## Search over strain along [001] under uniaxial stress for a target uniaxial stress in CoNiBi2O6 (P4mm)

For CoNiBi2O6 (P4mm), runs with rev-vdW-DF2 in VASP 6.6.1 search for the strain along [001] under uniaxial stress that brings the uniaxial stress to -1.0 GPa, within 0.2 GPa. At settings other than -2, -1, +1 and +2 %, no runs can be done.

First run: +1 %, giving 0.8 GPa. So far the result is too high. Because more stretching needs more tensile stress, the search turns to -2 %. The run there gives -1.7 GPa. From the last two results, a straight line suggests roughly -1.2 %. The nearest choice is -1 %, which gives -0.9 GPa. This falls within the tolerance, so the search for -1.0 GPa ends with three runs.

For reference, every run from the steps above is collected here, in order.

| strain (%) | uniaxial stress (GPa) |
|---|---|
| 1 | 0.8 |
| -2 | -1.7 |
| -1 | -0.9 |